The question here is which of 10 crystals that contain gallium has a longitudinal speed of sound of 4.415 km/s, within 0.200 km/s, with the longitudinal speed of sound calculated for one candidate at a time at the vdW-DF-cx level in SIESTA 5.4.2. The mean atomic mass of every candidate is already known and is listed in the following table.

| candidate | structure | mean atomic mass (u) |
|---|---|---|
| GaAs | zinc blende | 72 |
| GaAlN2 | P3m1 | 31 |
| AlGa2As3 | I-4m2 | 65 |
| AlGa2Sb3 | I-4m2 | 89 |
| AgGaS2 | P-4m2 | 60 |
| Sc2AlGaN4 | P4/mmm | 30 |
| GaN | wurtzite | 42 |
| Sc2GaInS6 | R3 | 47 |
| ScGa3 | Cu3Au type | 64 |
| GaTlSb2 | P-4m2 | 129 |

Earlier results for crystals that contain gallium point to a common trend: where the mean atomic mass is higher, the longitudinal speed of sound is mostly lower. This relation guided the choice of candidates.

1. Calculated first, ScGa3 has a longitudinal speed of sound of 4.725 km/s.
2. The value lies above the target, which points to a candidate whose mean atomic mass is higher. For AlGa2As3, with 65 u, the result is 5.118 km/s.
3. With AlGa2As3 the search moves away from the target, which indicates that the mean atomic mass alone does not decide the outcome. Because the last value is too high, GaAs is chosen next for its higher mean atomic mass of 72 u, yielding 4.825 km/s.
4. A straight line through the last two results puts the target at a mean atomic mass of about 82 u. Of the remaining candidates, AlGa2Sb3 comes nearest with 89 u, and it gives 4.262 km/s.

This crystal is therefore the one that was sought, and the search ended there.